Using SevenNet-l3i5 in SevenNet, we search for the strain along [0001] under uniaxial stress at which the mean nearest-neighbour distance of In2SbP (P3m1) lies within 0.001 Å of 2.668 Å. In this exercise the calculations can be carried out only at the settings 0, +0.5, +1 and +1.5 %, so the answer must be chosen from among these values.

Our first run is made at +0.5 %, and it gives 2.671 Å.

So far the value is too high. Since stretching a crystal usually moves its atoms apart, the next setting should lie on the side that corrects this, and we therefore try 0 %, which gives 2.668 Å. That settles it: 0 % gives 2.668 Å, which meets the target of 2.668 Å after two runs.